Goal: find the number of layers at which MoSeS (Pnma) has an ionisation energy of 5.722 eV, give or take 0.020 eV. Method: rVV10 in the unnamed plane-wave code. The settings we could run are 1, 2, 3 and 4 layers. Nothing in between was computed.

Starting at 4 layers gives 5.265 eV. The value from the first run is too low, and that run used the end setting of the range. So the only settings worth trying are on the opposite side. With 3 layers the result is 5.297 eV. That moved toward the target but fell short. The next run, at 1 layer, gives 5.709 eV. Close enough to the target of 5.722 eV. Done after three runs.

For reference, these are all the runs from this search, in the order they were carried out.

| layers | ionisation energy (eV) |
|---|---|
| 4 | 5.265 |
| 3 | 5.297 |
| 1 | 5.709 |